The task: among 9 crystals that contain tantalum, find one with a minimum direct gap of 3.300 eV, give or take 0.100 eV. Each candidate is calculated separately with PBE, using GPAW. We start from the formation energy of the candidates, which earlier calculations provide:

| candidate | formation energy (eV/atom) |
|---|---|
| Ba2TaAsS6 (R-3) | −1.17 |
| YTaNbAlO8 (P2) | −2.97 |
| TaAlFe2 (Heusler) | −0.45 |
| Ta2NbPO10 (Pm) | −2.39 |
| LiTaS2 (P6_3/mmc) | −1.07 |
| ScTaO4 (P2/c) | −3.18 |
| TaTlS3 (Pnma) | −0.80 |
| TaInO4 (P2/c) | −2.33 |
| TaAlO4 (Pbcn) | −2.88 |

This trend holds for crystals that contain tantalum in earlier results: a higher formation energy mostly comes with a smaller minimum direct gap. It helps us decide which candidate to try. Our first calculation is for TaTlS3, and it gives a minimum direct gap of 0.612 eV. This is too low, so a crystal with a lower formation energy is chosen next: TaAlO4, with a formation energy of −2.88 eV/atom. It gives 3.351 eV. This crystal fits the target, and the search is done.